**Finding the pressure that gives Sr2RuSnO6 (I4/m) the wanted mean nearest-neighbour distance**

At what pressure does the mean nearest-neighbour distance of Sr2RuSnO6 (I4/m) come to 2.104 Å, within 0.002 Å? This is settled by calculations with SevenNet using SevenNet-0. Calculations are available only at 0, 2.5, 5 and 10 GPa, so the answer has to be drawn from these settings.

At 0 GPa, the initial calculation yields 2.146 Å. The result so far was too high, and since pressure usually brings the atoms closer together, the next run used 5 GPa, which gave 2.124 Å. The last two results, joined by a straight line, point to a setting of about 9.5 GPa. The nearest one, 10 GPa, gives 2.105 Å. As this result falls within the tolerance around the target of 2.104 Å, the search stopped at this point.